The question is at which strain along [0001] under uniaxial stress the minimum direct gap of Na4HgP2 (R-3m) comes to 1.187 eV to within 0.010 eV. It is answered by calculations with PBEsol+D3(BJ) in GPAW. Geometries were taken from a prior relaxation with PBEsol. Only the settings -1.5, -0.75, 0, +0.75 and +1.5 % are available for the calculations.

At -0.75 % the first result is 1.133 eV. Too low. To learn which direction raises it, the next run is at 0 %, which gives 1.081 eV. On a linear estimate the target lies at about -1.53 %. Of the settings available, -1.5 % is nearest. It gives 1.183 eV. This meets the target of 1.187 eV within the tolerance, and the search stops here.

The runs described above are listed below in the order in which they were carried out.

| strain (%) | minimum direct gap (eV) |
|---|---|
| -0.75 | 1.133 |
| 0 | 1.081 |
| -1.5 | 1.183 |